The problem is to find which of 10 crystals of space group P3m1 has a band gap of 1.058 eV, within 0.100 eV. The band gap is calculated with SCAN in VASP 6.6.1, for one candidate at a time. The geometries were not optimized anew: they had been relaxed beforehand with PBEsol. For all candidates, the mean atomic mass is known in advance. The values are as follows.

```
candidate   mean atomic mass (u)
Sc2GaBN4                   28.31
InCuAgPd3                 100.92
Sc2BN3                     23.79
ZnCd3Se4                   89.81
InNiAuPd                  119.23
ScAl5N6                    21.99
Si3Ge2SnC2                 46.53
In2PN                      68.66
Al2GaIn3P6                 54.50
CaPb2BiAs                 147.68
```

Among crystals of space group P3m1, a higher mean atomic mass has mostly gone together with a smaller band gap in earlier results. We use this tendency to choose among the candidates.

The first candidate is InCuAgPd3. Its band gap comes out as 0.000 eV. As the result is too low, we proceed to In2PN, whose mean atomic mass of 68.66 u is lower. The calculation gives 0.000 eV. Since the value is too low, the next candidate should have a lower mean atomic mass. We choose Sc2GaBN4 (28.31 u), which gives 2.796 eV. From a linear estimate based on the last two results, the target should lie at a mean atomic mass of about 53.39 u. The nearest candidate left is Al2GaIn3P6 (54.50 u), which gives 1.141 eV. The value is within the tolerance of the target, and this crystal is the one sought.